At which share of Al replaced by Ga does the density of AlP (zinc blende) come to 2.705 g/cm³, within 0.090 g/cm³? This was answered with PET-OMat-S calculations in UPET. Runs were possible only at 0, 25, 50, 75 and 100 %.

The search started at 50 %, which gave 3.154 g/cm³.

One run above the target left the direction open, so the next was made at 25 %. It gave 2.729 g/cm³.

This was within the tolerance, and the search for 2.705 g/cm³ ended after two runs.